The question is at which biaxial strain in the (10-10) plane the density of CdSe (wurtzite) reaches 5.58 g/cm³, within 0.01 g/cm³. We answer it with HSE06 calculations in the unnamed code. Each run must use one of the settings -2, -1, 0, +1 and +2 %. Other settings are not available.

We begin with 0 %, which yields 5.48 g/cm³. Known from physics: stretching a crystal usually lowers its density. With the current value too low, the search moves to -1 % and obtains 5.53 g/cm³.

From a linear estimate through the two most recent runs, the target should lie at about -2.0 %. The next run is at -2 %, the nearest available setting, and gives 5.58 g/cm³. The target is reached within the tolerance after three runs, and the search is complete.